# The biaxial strain in the (10-10) plane at which GaCuO2 (R-3m) reaches a target band gap

Which biaxial strain in the (10-10) plane gives GaCuO2 (R-3m) a band gap of 1.095 eV, within 0.008 eV? We address this with SCAN calculations in GPAW 26.7.0. Structural relaxation preceded these calculations and used HSE06. Calculations are available only at -0.5, 0, +0.5 and +1 %.

We begin with 0 %, which gives 1.206 eV.

This value is too high. One run does not show the direction, so we try +1 %. It gives 1.095 eV. The target, 1.095 eV, is thus met within the tolerance. In total the search took two runs.